Goal: a density of 4.1 g/cm³, within 0.1 g/cm³, among 8 crystals that contain oxygen. Candidates are calculated singly with PBEsol in VASP.

For all candidates, the mean atomic mass is known in advance:

| candidate | mean atomic mass (u) |
|---|---|
| NaAuRe2O8 (I-4) | 60 |
| ZnO (rock salt) | 41 |
| ScNbPb2O6 (Fm-3m) | 65 |
| KLaHfO4 (P4/nmm) | 60 |
| Cu5Ag3O4 (C2) | 59 |
| CO2 (P3_221) | 15 |
| Li2TiPbO4 (I-4m2) | 42 |
| Y5ScTa2O14 (C2/m) | 49 |

The choice of candidate rests on a trend from earlier results for crystals that contain oxygen. Those with a higher mean atomic mass mostly show a higher density. For the first candidate, ScNbPb2O6, the result is 8.1 g/cm³. Too high, so we move to a lower mean atomic mass. For CO2, with 15 u, the result is 3.4 g/cm³. The value falls short of the target. A crystal with a higher mean atomic mass is next, ZnO with 41 u, and it gives 6.9 g/cm³. The search ends without a match. From the results so far and the rule that guided the search, the wanted crystal should have a mean atomic mass between 15 u and 41 u. None of the untried candidates falls in that range. The closest result is that of CO2, with 3.4 g/cm³.